For Ga4Se3S (P3m1), we seek the biaxial strain in the (0001) plane at which the band gap comes to 1.34 eV within 0.03 eV, using PBE+D3(BJ) calculations in VASP. Calculations are available only at -3.6, -2.4, -1.2 and 0 %, so the answer must be chosen from these settings.

Starting at 0 % gives 0.91 eV. The value from the first run, made at a limiting setting, falls below the target. The search therefore continues on the only side left, where −1.2 % gives 1.19 eV.

A linear estimate places the target at about −1.8 %. At −2.4 %, the nearest available setting, the result is 1.36 eV. The result is within the tolerance, which ends the search after three runs.